### Finding the biaxial strain in the (0001) plane that gives Co3NiGe4 (R3) a chosen strain normal to the plane

Our target is a strain normal to the plane of −0.59 % for Co3NiGe4 (R3), within 0.10 %. We vary the biaxial strain in the (0001) plane and calculate each setting with PBEsol in VASP. We treat the settings as a discrete list: -1.6, -0.8, +0.8 and +1.6 %. A run at any value outside this list is not possible.

At +1.6 %, our first run yields −1.17 %. So far the result is too low. We know that a crystal that is stretched in a plane usually gets thinner across it. This points us to −0.8 %, and the run there gives 0.65 %. If we draw a straight line through the last two results, it hits the target near +0.84 %. At +0.8 %, the nearest setting, we obtain −0.61 %. With this value inside the tolerance, the search is complete after three runs.